Target: work function of Nb3SnS8 (single layer) equal to 5.54 eV, within 0.02 eV. The share of S replaced by Se needed is found from WC calculations in GPAW 26.7.0. The calculations used structures previously relaxed with PBEsol. No settings other than 0, 25, 62.5, 75 and 100 % can be run.

A first run at 100 % gives 5.14 eV.

With the first value too low and the first setting already at the edge of the range, all remaining candidates lie on one side. The run at 75 % followed, giving 5.20 eV.

Right direction, too short a step. A run further on, at 25 %, gives 5.40 eV.

The last step went the right way but not far enough, so 0 % is tried next. It gives 5.53 eV.

This falls within the tolerance, so no further settings were tried.